**Ti2MoN3 (Immm): pressure required for a given lattice parameter b**

For Ti2MoN3 (Immm), the pressure giving a lattice parameter b of 4.2485 Å, to within 0.0020 Å, was sought through a series of calculations with r2SCAN in VASP. The available settings were limited to 0, 3, 6 and 12 GPa, and no runs were made at other values.

Starting at 12 GPa, the calculation returned 4.2128 Å. The value so far was too low. Since pressure usually shortens the lattice parameters, the next run used 6 GPa, which gave 4.2367 Å. A linear estimate from the last two runs gave about 3.0 GPa, and the calculation was therefore made at 3 GPa, the nearest setting, yielding 4.2491 Å. This met the tolerance, and the search stopped after three runs.